### Worked example: tuning the volume per atom of AlGaO3 (Cm) through the biaxial strain in the (100) plane

The task in this exercise is to find the biaxial strain in the (100) plane that brings the volume per atom of AlGaO3 (Cm) to 10.14 Å³, to within 0.02 Å³, using PBE as implemented in VASP. Calculations are available only at the following settings: -2, -1, 0, +1 and +2 %.

At 0 %, the first result is 10.32 Å³. So far the result is too high. We know that stretching a crystal usually gives it more volume. Following that, the next run uses -2 % and yields 10.14 Å³. So -2 % is the answer, giving 10.14 Å³.